A target minimum direct gap among films with (101) faces

One of 14 films with (101) faces is to be found whose minimum direct gap is 3.03 eV, to within 0.10 eV. PBEsol calculations in the unnamed plane-wave code treat one candidate at a time.

Table: mean nearest-neighbour distance for each candidate, from earlier calculations.

```json
[
  {"candidate": "SrCu2S2(101)", "crystal structure": "I4/mmm", "film": "10.7 Å", "mean nearest-neighbour distance (Å)": 2.4249},
  {"candidate": "HfO2(101)", "crystal structure": "P4_2/nmc", "film": "11.7 Å", "mean nearest-neighbour distance (Å)": 2.0638},
  {"candidate": "TiO2(101)", "crystal structure": "I4_1/amd", "film": "10.5 Å", "mean nearest-neighbour distance (Å)": 1.8595},
  {"candidate": "LiCuS(101)", "crystal structure": "P4_2/mmc", "film": "12.7 Å", "mean nearest-neighbour distance (Å)": 2.3106},
  {"candidate": "LaZnPO(101)", "crystal structure": "P4/nmm", "film": "10.9 Å", "mean nearest-neighbour distance (Å)": 2.3361},
  {"candidate": "YVO4(101)", "crystal structure": "I4_1/a", "film": "4.6 Å", "mean nearest-neighbour distance (Å)": 1.7858},
  {"candidate": "ZrSiO4(101)", "crystal structure": "I4_1/a", "film": "12.9 Å", "mean nearest-neighbour distance (Å)": 1.7228},
  {"candidate": "SrAlGaSe4(101)", "crystal structure": "P4/nbm", "film": "12.0 Å", "mean nearest-neighbour distance (Å)": 2.4657},
  {"candidate": "TeO2(101)", "crystal structure": "P4_12_12", "film": "8.1 Å", "mean nearest-neighbour distance (Å)": 1.9065},
  {"candidate": "ScVO4(101)", "crystal structure": "I4_1/a", "film": "13.2 Å", "mean nearest-neighbour distance (Å)": 1.7803},
  {"candidate": "Bi2TeO2(101)", "crystal structure": "I4/mmm", "film": "11.4 Å", "mean nearest-neighbour distance (Å)": 2.4034},
  {"candidate": "GeO2(101)", "crystal structure": "P4_12_12", "film": "4.1 Å", "mean nearest-neighbour distance (Å)": 1.7722},
  {"candidate": "LaNbO4(101)", "crystal structure": "I4_1/a", "film": "4.9 Å", "mean nearest-neighbour distance (Å)": 1.9156},
  {"candidate": "NaMgAs(101)", "crystal structure": "P4/nmm", "film": "11.2 Å", "mean nearest-neighbour distance (Å)": 2.7450}
]
```

Since earlier results for films with (101) faces mostly pair a larger mean nearest-neighbour distance with a smaller minimum direct gap, the search is guided by the mean nearest-neighbour distance.

YVO4(101) is calculated first and gives 3.57 eV. The result is above the target. A larger mean nearest-neighbour distance is needed, so TeO2(101) (1.9065 Å) comes next and gives 2.33 eV. The last two results give a linear estimate of about 1.8384 Å for the mean nearest-neighbour distance. Among the rest, TiO2(101) (1.8595 Å) is nearest. It gives 3.01 eV. With this result the target 3.03 eV is met, and this crystal is the answer.